Here, 14 films with (100) faces that contain silicon are candidates for a work function of 3.88 eV, with a tolerance of 0.03 eV. Their work functions are calculated singly with PBE, run in GPAW 26.7.0, until one fits.

Earlier calculations provide the mean nearest-neighbour distance of each candidate, as listed below.

```
candidate,crystal structure,film,mean nearest-neighbour distance (Å)
LaAu2Si2(100),I4/mmm,8.8 Å,2.636
LaRhSi3(100),I4mm,4.3 Å,2.558
NiPdSiGe(100),Pmn2_1,3.4 Å,2.274
Ti2SiGe3(100),C2,6.5 Å,2.587
Hf2SiPb(100),Pmn2_1,5.9 Å,2.761
WMoSi2Ge2(100),C2/m,8.1 Å,2.598
InSiSn2(100),–,"11 Å, In at the surface",2.842
TiSi(100),Cmmm,9.1 Å,2.634
CaGa3Si(100),I4mm,6.8 Å,2.691
MoSiGe(100),I4mm,6.6 Å,2.579
Si3GeC2(100),Imm2,4.9 Å,1.956
YNi2Si2(100),I4/mmm,7.9 Å,2.395
TiVSi3Ge(100),C2,8.3 Å,2.508
W2MoSi6(100),C2/m,7.9 Å,2.557
```

For films with (100) faces that contain silicon, earlier work suggests a general tendency: where the mean nearest-neighbour distance is larger, the work function is mostly smaller. The search makes use of this.

The search starts with NiPdSiGe(100), which gives 4.65 eV. The result exceeds the target, and the search turns to a larger mean nearest-neighbour distance. The choice is Hf2SiPb(100), at 2.761 Å, which yields 4.23 eV. Too high, then. Moving to a larger mean nearest-neighbour distance leads to InSiSn2(100) (2.842 Å), for which the calculation returns 3.88 eV. This is the crystal the search was meant to find, and it took three runs to reach it.